I want to find the share of Ti replaced by Sn at which HfTi3O8 (Immm) has a lattice parameter b of 6.5837 Å, to within 0.0100 Å. The runs use MACE-MPA-0+D3(BJ) in MACE. For reference, the settings that can be run are 0, 33.3, 66.7 and 100 %. Values in between cannot be computed directly.

Starting at 100 %, the calculation gives 6.7965 Å.

The value from the first run, taken at an end of the range, was too high. The settings left to try all lie on the same side of it. Of these, 66.7 % is next, with a result of 6.7244 Å.

A straight line through the last two runs reaches the target at about 2 %. The nearest available setting is 0 %, which gives 6.5806 Å.

The target of 6.5837 Å is now met within the tolerance, so the search ends after three runs.